Search among 9 crystals that contain sulfur for a formation energy of −0.36 eV/atom, tolerance 0.03 eV/atom. Each candidate run separately with PET-OMat-S+D3(BJ) in UPET.

Table of candidates with their known mean atomic mass:

```
candidate,structure,mean atomic mass (u)
Hf2Se3S,Cm,104
Ga4TeSe2S,P2/m,75
CdAu2SnS4,I-42m,94
BiSbS3,C2/m,85
Mg4Te2SeS,Pm,58
BiSbSe2S,R3m,104
Ga8Se5S3,Pm,66
Na3AsS4,P-42_1c,34
Bi2SeS2,P-3m1,112
```

We pick using a trend seen before in crystals that contain sulfur. Those with a higher mean atomic mass mostly have a higher formation energy. The trend is not assumed beyond crystals that contain sulfur. Na3AsS4 first. Result: −0.89 eV/atom. Under target, so higher mean atomic mass next. Candidate Ga8Se5S3, mean atomic mass 66 u. Result: −0.61 eV/atom. Linear estimate for mean atomic mass: 95 u. CdAu2SnS4 is closest among those left, with 94 u. Value −0.26 eV/atom. Linear estimate: mean atomic mass near 86 u. Nearest remaining candidate is BiSbS3, at 85 u. Got −0.36 eV/atom. This crystal is the one we wanted. Search done after four runs.